**Tuning the density of NbWO4 (I-4m2) by strain along [100] under uniaxial stress**

This exercise finds the strain along [100] under uniaxial stress giving NbWO4 (I-4m2) a density of 8.79 g/cm³, within 0.01 g/cm³. All runs are LDA calculations in GPAW. The choice of settings is limited to 0, +0.75, +1.5 and +2.25 %.

Starting at +2.25 % gives 8.63 g/cm³. So far the result is too low. We know that stretching a crystal usually lowers its density. This points to +1.5 % as the next setting, which gives 8.68 g/cm³. From the last two runs, a linear estimate gives roughly -0.15 %. The nearest setting is 0 %, with a result of 8.79 g/cm³. This meets the target of 8.79 g/cm³ within the tolerance, and the search stops.